### Finding the strain along [010] under uniaxial stress at which Ba2TiSnO6 (Amm2) reaches a given density

In this exercise we look for the strain along [010] under uniaxial stress at which Ba2TiSnO6 (Amm2) has a density of 6.55 g/cm³, within 0.01 g/cm³. The calculations are done with PBEsol in VASP. In this exercise the calculations can be carried out only at the settings -1.5, 0, +1.5 and +3 %, so the answer must be chosen from among these values.

The first run, at 0 %, gives 6.57 g/cm³.

So far the value is too high. Since stretching a crystal usually lowers its density, the next setting should lie on the side that corrects this, and we therefore try +3 %, which gives 6.45 g/cm³.

Since the target falls between the values at 0 % and +3 %, we try +1.5 %, a setting in between, and obtain 6.51 g/cm³.

The settings 0 % and +1.5 % are neighbours among those available, and the target of 6.55 g/cm³ lies between their results, yet neither result falls within the tolerance. The closer of the two is 0 %, with 6.57 g/cm³. A straight line drawn between the two results would reach the target at about +0.5 %.